This record follows a search for the strain along [1-100] under uniaxial stress that brings the band gap of HfSiC2 (P3m1) to 1.609 eV, within 0.010 eV. All runs used rSCAN in VASP 6.6.1. Keep in mind that runs exist for 0, +1, +2 and +3 % only.

The search begins with a run at 0 %. The result is 1.525 eV. The first run was made at an extreme setting, and the result was below the target. Only one side of the range is left to try. With +2 % the value is 1.703 eV. From a linear estimate based on the last two runs, the target should lie at about +0.9 %. Running at +1 %, the closest available setting, gives 1.608 eV. That is close enough to the target of 1.609 eV, and the search ends after three runs.